Here's the question. We have 9 films that contain silver. Which one has a surface energy of 2.07 J/m², within 0.03 J/m²? We calculate the surface energy with EAM in LAMMPS 22 Jul 2025, one candidate at a time. Here is what earlier calculations give for the mean nearest-neighbour distance of each candidate.

```
candidate       crystal structure    film  mean nearest-neighbour distance (Å)
Ag3Pd(111)             Cu3Au type   4.7 Å                                2.732
Al3Ag(010)                   R-3m   5.8 Å                                2.772
AlAg3(100)                 I4/mmm   6.0 Å                                2.825
Co2CuAg(110)                 P4mm   3.8 Å                                2.477
Al2CuAg(11-20)              P-6m2   5.7 Å                                2.626
AgPt(11-20)               WC type   7.0 Å                                2.637
Ag2Pt3(001)                  C2/m   9.0 Å                                2.718
Ag8Au(100)                 I4/mmm  17.2 Å                                2.839
Co2Cu2Ag(001)                C2/m   4.3 Å                                2.475
```

Earlier results on films that contain silver tell us something. Mean nearest-neighbour distances and surface energies mostly move in opposite directions there. A larger mean nearest-neighbour distance points to a lower surface energy. That guides the search.

1. The first run is Co2CuAg(110), and it gives 1.56 J/m².
2. Below target. Next is Co2Cu2Ag(001), whose mean nearest-neighbour distance is smaller, at 2.475 Å. We get 2.08 J/m².

That is close enough to 2.07 J/m². We are done after two runs.